**Finding the shear strain between [001] and [100] that gives Co2Ni3Pd2Pt (Pmm2) a chosen mean nearest-neighbour distance**

The goal is the shear strain between [001] and [100] at which Co2Ni3Pd2Pt (Pmm2) has a mean nearest-neighbour distance of 2.5556 Å, to within 0.0020 Å. Each run uses PET-OMat-S in UPET. Only 0, +1.5, +3 and +4.5 % are open to calculation.

At 0 %, the result is 2.5661 Å.

The value from the first run is too high. That run used an extreme setting, so every remaining setting lies on one side. We try +1.5 % next and get 2.5544 Å.

This meets the target, 2.5556 Å, within the tolerance. The search took two runs.

By interpolation, the exact target of 2.5556 Å lies at about +1.35 %.